**The formation energy of crystals that contain palladium: a screening study**

The task is to find, among 12 crystals that contain palladium, a crystal with a formation energy of -0.750 eV/atom, within 0.030 eV/atom. Candidates are calculated one at a time with MACE-MPA-0 in MACE.

Values of volume per atom for all candidates are available from previous calculations:

| candidate | volume per atom (Å³) |
|---|---|
| Co2Pd (CdI2 type) | 12.65 |
| FeCoPd2 (I-4m2) | 13.76 |
| Co2NiPdSi3Ge (Pm) | 12.87 |
| CoNiPdPt (Pmmm) | 13.44 |
| Fe2Co3Ni2Pd (Pmm2) | 11.93 |
| Ta2AuPd (Pmmm) | 16.88 |
| Fe2Pd (I4/mmm) | 13.44 |
| Ti4Pd3Ir (P4/mmm) | 15.61 |
| AuPdSn8 (C222) | 25.39 |
| ThPdSn (half-Heusler) | 26.35 |
| Ni3Au2Pd2Pt (Fmm2) | 14.65 |
| Cs2Pd3Se4 (Fmmm) | 30.15 |

In earlier results for crystals that contain palladium, the formation energy is mostly lower when the volume per atom is larger. This relation is used to select the next candidate.

First, Ta2AuPd is calculated. Its formation energy is -0.170 eV/atom. This is above the target, so the next candidate has a larger volume per atom: AuPdSn8, with a volume per atom of 25.39 Å³. It gives -0.162 eV/atom. Contrary to expectation, AuPdSn8 gave a result further from the target, so the volume per atom is not the sole determinant. The search proceeds. With the result too high, the search turns to a larger volume per atom. Cs2Pd3Se4, with 30.15 Å³, gives -0.763 eV/atom. The result agrees with the target of -0.750 eV/atom within the tolerance. The search ends with this crystal.